The aim is to find, among 11 elemental crystals, a crystal whose transverse speed of sound is 2.831 km/s within 0.080 km/s. Each candidate is calculated in turn with optB88-vdW in CP2K.

The table lists the volume per atom for each candidate, taken from earlier calculations.

<table>
<tr><th>candidate</th><th>volume per atom (Å³)</th></tr>
<tr><td>Te (P3_121)</td><td>35.8</td></tr>
<tr><td>Re (fcc)</td><td>15.0</td></tr>
<tr><td>Mo (bcc)</td><td>15.8</td></tr>
<tr><td>Ru (fcc)</td><td>13.9</td></tr>
<tr><td>W (bcc)</td><td>16.1</td></tr>
<tr><td>Ir (fcc)</td><td>14.5</td></tr>
<tr><td>Sn (P6_3/mmc)</td><td>37.5</td></tr>
<tr><td>Ge (P6_3/mmc)</td><td>24.2</td></tr>
<tr><td>Rh (fcc)</td><td>14.2</td></tr>
<tr><td>Ta (bcc)</td><td>18.2</td></tr>
<tr><td>Nb (bcc)</td><td>18.3</td></tr>
</table>

For elemental crystals, earlier results show that the transverse speed of sound is mostly lower when the volume per atom is larger, so the next candidate is chosen with that in mind.

First up is Ta, with a result of 1.987 km/s. The value falls short, so the next candidate has a smaller volume per atom: Ru (13.9 Å³), giving 3.903 km/s. A linear estimate puts the target near a volume per atom of 16.3 Å³, so W, the nearest remaining at 16.1 Å³, comes next. The result is 2.783 km/s. This crystal meets the target within the tolerance, which ends the search.